Finding the pressure that gives CoRuSi4 (R-3m) a wanted volume per atom

We want to find the pressure at which the volume per atom of CoRuSi4 (R-3m) reaches 13.43 Å³, within 0.03 Å³. To answer this, we run calculations with PBEsol in GPAW. The calculations are possible at 0, 2, 4 and 8 GPa and at no other setting.

We start at 0 GPa and obtain 13.70 Å³. The current value is too high, and pressure lowers the volume per atom. The next setting is therefore 2 GPa. It returns 13.55 Å³.

A linear estimate from the last two points puts the target at about 3.6 GPa. The closest setting available is 4 GPa, and it yields 13.42 Å³. This lies within the tolerance of the target, so the search ends after three runs.